The aim was to find the isotropic strain that brings the band gap of LiCl (rock salt) to 5.95 eV, within 0.03 eV. The calculations used PBEsol in the unnamed plane-wave code. No setting other than -3, -2.5, -1.5, -0.5, 0, +0.5, +1, +1.5, +2, +2.5 and +3 % is accessible to the calculations.

At 0 %, the first calculation gave 6.35 eV. The value was too high, but one run cannot show the direction. We therefore ran a second calculation at +1 % and obtained 6.17 eV. A linear estimate from the last two runs places the target near +2.22 %. We used the nearest available setting, +2 %, and obtained 6.01 eV. A straight line through the last two runs reaches the target at about +2.37 %. The nearest available setting is +2.5 %, which gave 5.93 eV. This meets the tolerance. In total, the search required four runs.